To find which of 11 crystals that contain cadmium reaches an effective electron mass of 0.185 mₑ (within 0.010 mₑ), I calculated candidates one after the other using PW91 in GPAW 26.7.0. All structures had been relaxed beforehand with r2SCAN.

For each candidate, the band gap is known from previous calculations:

```
candidate       structure  band gap (eV)
CdSnO2             P2_1/m           0.57
CaMg2CdO4              Cm           1.87
Cd4TeSeS2              Cm           0.40
Mg3ZnCd4Te5Se3         Pm           0.91
CaMg2CdS4              Cm           2.50
CaMg2CdSe4             Cm           1.93
MgZn3Cd4Te5Se3         Pm           0.68
Zn4Cd4Te5Se3           Pm           0.58
Zn2Cd2HgTe5            Cm           0.44
CaMg2CdTe4             Cm           1.78
Mg4Cd4Te5Se3           Pm           1.10
```

Among crystals that contain cadmium, a larger band gap has mostly gone with a larger effective electron mass in earlier results. That steered which candidate I picked next.

I started with Zn4Cd4Te5Se3, which gave 0.066 mₑ. Since the result was too low, I moved to a crystal with a larger band gap, Mg4Cd4Te5Se3 (1.10 eV), and got 0.127 mₑ. The last two results, joined by a straight line, point to a band gap of about 1.59 eV. Among those left, CaMg2CdTe4 is closest with 1.78 eV. Its result was 0.184 mₑ. That matches the target of 0.185 mₑ, so the search among the crystals ended here after three runs.